Here the search is over 10 crystals of three elements for a volume per atom of 19.5 Å³, allowing 0.5 Å³. The calculations are done one at a time with PBE+U in VASP.

For each candidate, the known mean atomic mass is given in the following table.

```
candidate  structure  mean atomic mass (u)
GdHo2Al2        Pnnm                108.21
GdGaPt          Pnma                140.68
EuInAu          Pnma                154.58
Gd2MgPd2      P4/mbm                110.33
EuZn2Sn2      P4/nmm                104.03
Ca3Ni2O5          Cm                 31.76
Ni7PbO12         R-3                 40.50
BaCr4O9        P-6c2                 34.95
GdW4Si2         Pnnm                135.54
Gd2Ga3Cu    P6_3/mmc                 97.87
```

In crystals of three elements, the mean atomic mass and volume per atom have tended to move together in earlier results: a higher mean atomic mass mostly means a larger volume per atom. That guides the search.

1. I started with BaCr4O9, whose volume per atom comes out as 15.4 Å³.
2. That falls short, so the next candidate is Ni7PbO12, with a higher mean atomic mass of 40.50 u. Its result is 9.8 Å³.
3. Ni7PbO12 does not follow the rule of thumb: its result is further from the target. So other factors besides the mean atomic mass play a role. Since the result is too low, I moved to a crystal with a higher mean atomic mass, namely Gd2MgPd2 (110.33 u), which gives 23.2 Å³.
4. The linear estimate from the last two results is a mean atomic mass of roughly 91.05 u. Gd2Ga3Cu, with 97.87 u, is the closest of those left, and its result is 19.5 Å³.

That is within tolerance, so this crystal is the answer to the search.